At which pressure does the mean nearest-neighbour distance of Sr2ZrTiO6 (Pmm2) reach 2.0857 Å, within 0.0007 Å? We answered this with calculations using r2SCAN in VASP. The available runs are restricted to 0, 2, 4, 6 and 8 GPa, and intermediate settings were not computed.

The first run, at 0 GPa, gives 2.0948 Å. The value so far is too high, and since pressure usually brings the atoms closer together, the next run moved to 2 GPa, which gave 2.0928 Å. By a linear estimate from the last two results the target lies near 9.1 GPa, so the next run was at 8 GPa, the closest available, giving 2.0839 Å. The last two runs, joined by a straight line, suggest roughly 6.8 GPa, and the nearest setting we could use, 6 GPa, yields 2.0872 Å. Between the neighbouring settings 6 GPa and 8 GPa the result crosses the target of 2.0857 Å, but neither lies within the tolerance, so no available setting fits. Of the two, 6 GPa comes closest with 2.0872 Å, and a linear estimate puts the target at about 6.9 GPa.